For K2SnPbBr6 (P4/mmm), the pressure is sought at which the band gap equals 0.702 eV to within 0.040 eV. The calculations use PBE in the unnamed plane-wave code. Runs can be carried out at the following settings only: 0, 0.5, 1 and 2 GPa.

The initial run at 0 GPa gives a value of 1.039 eV. The first value, obtained at the extreme setting, exceeds the target. Only one side is left open, and the next run, with 0.5 GPa, gives 0.929 eV.

A straight line through the last two runs reaches the target at about 1.53 GPa. The nearest setting available is 2 GPa, which gives 0.629 eV. The target lies between the results at 0.5 GPa and 2 GPa, so the next run is at 1 GPa, between the two. It gives 0.825 eV. No setting meets the tolerance. The target of 0.702 eV lies between the results for 1 GPa and 2 GPa, which are neighbouring settings, but neither result is close enough. The closer of the two is 2 GPa, with 0.629 eV. A straight line between the two results reaches the target at about 1.63 GPa.

A summary of the runs, in the sequence in which they were made, is given below.

| pressure (GPa) | band gap (eV) |
|---|---|
| 0 | 1.039 |
| 0.5 | 0.929 |
| 2 | 0.629 |
| 1 | 0.825 |